Matching a target mean nearest-neighbour distance in InS (Pnnm) by varying the share of S replaced by Se

We want to find the share of S replaced by Se at which InS (Pnnm) has a mean nearest-neighbour distance of 2.665 Å, allowing a tolerance of 0.007 Å. The calculations use PBEsol+D3 in SIESTA. Only the settings 0, 12.5, 50, 75 and 100 % were available for the runs.

The first run, at 12.5 %, gives 2.550 Å.

That result is too low. To see which direction raises it, a second run is made at 0 %, giving 2.536 Å.

That moved away from the target. We therefore go to the other side, to 50 %, and obtain 2.592 Å.

Going further in the same direction, to 100 %, gives 2.667 Å.

This lies within the tolerance, which completes the search.